The transverse speed of sound of crystals that contain yttrium and a search for a target value

Using PET-OMAD-S in UPET, I calculate the transverse speed of sound of one candidate at a time until one of 15 crystals that contain yttrium reaches 2.0 km/s, within 0.1 km/s.

Earlier calculations give the mean nearest-neighbour distance of each candidate, listed in the table below.

```json
[
  {"candidate": "YScSb2", "structure": "P4/mmm", "mean nearest-neighbour distance (Å)": 2.9869},
  {"candidate": "YScIn2N4", "structure": "Cm", "mean nearest-neighbour distance (Å)": 2.2809},
  {"candidate": "YRu2Ge2", "structure": "I4/mmm", "mean nearest-neighbour distance (Å)": 2.5722},
  {"candidate": "Y3Ag2Ir", "structure": "P-3m1", "mean nearest-neighbour distance (Å)": 2.9919},
  {"candidate": "YNbO4", "structure": "C2/c", "mean nearest-neighbour distance (Å)": 1.9533},
  {"candidate": "YN", "structure": "rock salt", "mean nearest-neighbour distance (Å)": 2.4275},
  {"candidate": "YSc4InN6", "structure": "Cm", "mean nearest-neighbour distance (Å)": 2.2348},
  {"candidate": "YNb", "structure": "WC type", "mean nearest-neighbour distance (Å)": 3.1664},
  {"candidate": "YSc3P4", "structure": "R-3m", "mean nearest-neighbour distance (Å)": 2.6564},
  {"candidate": "Y2Al3Ga3N8", "structure": "Pm", "mean nearest-neighbour distance (Å)": 1.9307},
  {"candidate": "YMg2SbC", "structure": "P4/mmm", "mean nearest-neighbour distance (Å)": 2.4441},
  {"candidate": "Y2Sc2AlN5", "structure": "R3m", "mean nearest-neighbour distance (Å)": 2.2504},
  {"candidate": "La3Y", "structure": "Cu3Au type", "mean nearest-neighbour distance (Å)": 3.6090},
  {"candidate": "YAlInN3", "structure": "C2/m", "mean nearest-neighbour distance (Å)": 2.1450},
  {"candidate": "YSc2In3N6", "structure": "Imm2", "mean nearest-neighbour distance (Å)": 2.2641}
]
```

Earlier results on crystals that contain yttrium link a larger mean nearest-neighbour distance to a lower transverse speed of sound in most cases, and I rely on that when picking candidates.

First I calculate YScSb2, which gives 2.4 km/s. To bring the value down, I go to a crystal with a larger mean nearest-neighbour distance: YNb (3.1664 Å). It gives 1.4 km/s. A linear estimate based on the last two results points to a mean nearest-neighbour distance of about 3.0587 Å. With 2.9919 Å, Y3Ag2Ir is the closest candidate left. It gives 2.0 km/s. That matches the target of 2.0 km/s, and I stop after three runs.